## Target volume per atom for GaFe3 (Cu3Au type): a search over the biaxial strain in the (001) plane

At which biaxial strain in the (001) plane does the volume per atom of GaFe3 (Cu3Au type) come to 11.700 Å³, within 0.007 Å³? I answered this with calculations using PBEsol in the unnamed plane-wave code. Only -1.5, -0.75, 0, +0.75 and +1.5 % can be used as settings.

I started at 0 %, which gives 11.648 Å³. At this point the result was too low. It is known that stretching a crystal usually gives it more volume, so the next run used +1.5 % and gave 11.697 Å³. That is close enough to the target of 11.700 Å³, and no further runs were needed.